In this example we want to find the biaxial strain in the (110) plane at which the volume per atom of SrSi2 (I4_1/amd) comes to 23.95 Å³, within 0.09 Å³. We answer this with calculations using PET-OMat-S in UPET 0.3.1. Only -3, -1.5, 0, +1.5 and +3 % are available as settings for the runs, and any answer must be chosen from among them.

Our first calculation, at −1.5 %, yields 22.60 Å³. Because the current value is too low, we need to push it the other way. Here a basic physical fact helps: stretching a crystal usually gives it more volume. Following it, we choose +1.5 % and obtain 23.49 Å³. A linear estimate from the last two runs points to roughly +3.1 %. The nearest setting we can use is +3 %, which gives 23.96 Å³. This is close enough to 23.95 Å³ to count as a match, so no further runs are needed. In total we made three runs.